### Band gap of crystals that contain indium: locating a target value

Task: find, among 14 crystals that contain indium, a crystal whose band gap is 1.01 eV (tolerance 0.04 eV). Method: r2SCAN, program: GPAW, one candidate per run. Before these calculations, the structures were relaxed with PBEsol.

For each candidate, the mean atomic mass is already available:

| candidate | structure | mean atomic mass (u) |
|---|---|---|
| GaInAsP | I2_12_12_1 | 73 |
| Mn2AlInCd2Cu2 | P4mm | 75 |
| In2PN | P3m1 | 69 |
| InCl | Cmcm | 75 |
| Al2Ga3InSb6 | P3m1 | 92 |
| Ga2InN3 | I-4m2 | 49 |
| Y3Sc2InN6 | Cm | 46 |
| In2AgAuS4 | P222_1 | 83 |
| Ga2In4As5P | C2 | 84 |
| GaInO3 | R32 | 47 |
| GaInTeSe | Fmmm | 98 |
| GaInBP3 | P3m1 | 48 |
| InPd | CsCl type | 111 |
| GaIn2Cu3O6 | C2/m | 49 |

Among crystals that contain indium, a higher mean atomic mass has mostly gone with a smaller band gap in earlier results. The search uses this as a guide. The first candidate is GaInBP3. Its band gap comes out at 0.41 eV. Since the value is below the target, we move to a lower mean atomic mass and take Y3Sc2InN6, whose mean atomic mass is 46 u. The result is 1.03 eV. This is the crystal that was looked for. The search took two runs.